Sought: the strain along [0001] under uniaxial stress at which Zr3Ti4N7 (R3m) has a volume per atom of 10.831 Å³, within 0.010 Å³. Calculated with PBE in VASP. Runs are possible only at the following settings: -1.5, 0, +1.5 and +3 %.

At -1.5 % the result is 10.629 Å³. The current value is too low. It is known that stretching a crystal usually gives it more volume. The next setting is therefore +1.5 %, giving 10.767 Å³. A straight line through the last two runs reaches the target at about +2.9 %. The nearest available setting, +3 %, gives 10.837 Å³. The result is within the tolerance, and the search stops.

The table below gives every run in order of execution.

| strain (%) | volume per atom (Å³) |
|---|---|
| -1.5 | 10.629 |
| 1.5 | 10.767 |
| 3 | 10.837 |